Selection of crystals of three elements by minimum direct gap

The search looked for a minimum direct gap of 3.10 eV, within 0.20 eV, among 12 crystals of three elements. Each candidate was calculated in turn in GPAW at the PBE0@PBE level. The calculations used structures previously relaxed with PBEsol. The candidates are listed below with their known mean atomic mass.

```
candidate         mean atomic mass (u)
Ga3InP4 (P3m1)                    56.0
Y2Si2O7 (C2/m)                    31.5
ZrHfO4 (P2_1/m)                   55.6
InAgS2 (I-42d)                    71.7
Na3PS4 (I-43m)                    28.5
BaLiAs (P-6m2)                    73.1
MgGa2O4 (Imma)                    32.5
InBiO3 (C2/m)                     74.4
Na5InS4 (P2_1/m)                  35.8
Sr4Te3Se (Pm-3m)                 101.5
PbCN2 (R-3m)                      61.8
ZrHfO4 (Pmmn)                     55.6
```

For crystals of three elements, earlier results indicated that the minimum direct gap was mostly smaller where the mean atomic mass was higher. This rule guided the search.

The search began with Y2Si2O7, which gave 7.48 eV. Since the value exceeded the target, the next candidate was InBiO3, with a higher mean atomic mass of 74.4 u. Its result was 3.67 eV. A candidate with a higher mean atomic mass was needed because the result was too high. Sr4Te3Se, with 101.5 u, gave 3.20 eV. As this crystal met the target of 3.10 eV, it was taken as the result of the search.